There are 8 crystals that contain yttrium to choose from, and the one wanted has a band gap of 4.2 eV, to within 0.1 eV. Its band gap is found by calculations with BLYP in Quantum ESPRESSO, done for one candidate after another. For the relaxation of the crystal structures, PBE was used, a different method from the one behind these values.

Each candidate's mean atomic mass is known in advance and appears in the table below.

```
candidate	structure	mean atomic mass (u)
LuYO3	P3m1	62
Y2ScInO6	R3	43
YInN2	I4_1/amd	58
Y2SiGeO7	Pm	36
YAlO3	R-3c	33
YGa5Co	P4/mmm	71
YAlN2	I4_1/amd	36
YAlSi2O7	C2/m	26
```

Among crystals that contain yttrium, the band gap has mostly been found to decrease as the mean atomic mass becomes higher in earlier results, so this helped decide which candidate to try next. Starting with YInN2, the band gap comes out as 1.1 eV. This is too low, so the next candidate has a lower mean atomic mass: YAlO3, with 33 u. It gives 5.1 eV. Since the result is above the target, a crystal with a higher mean atomic mass is chosen next. This is Y2ScInO6, whose mean atomic mass is 43 u, and it gives 3.8 eV. The result lies below the target, so Y2SiGeO7 is tried next, as its mean atomic mass is lower (36 u). It gives 4.2 eV. With this value inside the tolerance, this crystal is the one that was looked for.